Which of the crystals that contain tellurium has the wanted effective hole mass

Goal: an effective hole mass of 0.368 mₑ, within 0.060 mₑ. Candidates: 15 crystals that contain tellurium. Method: rev-vdW-DF2 in VASP, one candidate per run.

The table below gives the band gap for each candidate. The values come from earlier calculations.

```
candidate	band gap (eV)
Ga4TeSe2S (Cm)	0.425
Ge4TeSeS2 (Pc)	0.523
Lu2Ge2Te5 (P-3m1)	0.897
Sc6Sn3Te11Se (Cm)	0.324
MoTe2 (R3m)	0.741
MoTeSe (Pmmn)	0.731
Ge3Te2Se (P3m1)	0.569
Ge8TeSe5S2 (Pm)	0.624
Ge4Te3Se (Pmc2_1)	0.500
WTe2 (R3m)	0.882
YGeSb3Te7 (P3m1)	0.397
Ga3SbTe4Se2 (Pm)	0.325
SnBi4Te7 (P-3m1)	0.306
W2Te3Se (C2/m)	0.757
Sc3SbTe4Se2 (Pm)	0.521
```

For crystals that contain tellurium, those with a larger band gap mostly have a larger effective hole mass. This guides the choice.

Start with Ge4Te3Se. The result is 0.112 mₑ.

This is too low, so we need a larger band gap. Ge8TeSe5S2 has 0.624 eV. Its result is 0.409 mₑ.

So this is the crystal we wanted. It meets 0.368 mₑ.